# The biaxial strain in the (0001) plane at which WS2 (R3m) has the wanted density

Which biaxial strain in the (0001) plane puts the density of WS2 (R3m) at 8.191 g/cm³, within 0.020 g/cm³? Calculations with PBE+D3(BJ) in VASP settle it. Runs are only available at -3.6, -2.4, -1.2 and 0 %.

At 0 % the result is 7.904 g/cm³. So far the result is too low. Because stretching a crystal usually lowers its density, the setting moves to −1.2 %, which gives 8.048 g/cm³. The last two runs, joined by a straight line, put the target near −2.4 %. The closest available, −2.4 %, gives 8.197 g/cm³. This is within the tolerance, and the search is done.